This search concerns MgZnO2 (R-3m): which strain along [0001] under uniaxial stress brings its mean nearest-neighbour distance to 2.1467 Å, within 0.0009 Å? Each run is a calculation with MACE-MPA-0 in MACE. Only the settings 0, +1.5, +3 and +4.5 % are available for runs.

At 0 %, the first calculation yields 2.1357 Å. It is known that stretching a crystal usually moves its atoms apart. With the current value too low, this points to +1.5 % as the next setting, which gives 2.1409 Å. A straight line through the last two runs reaches the target at about +3.2 %. The nearest setting available is +3 %, which gives 2.1467 Å. The result lies within the tolerance of the target value, so the search is complete after three runs.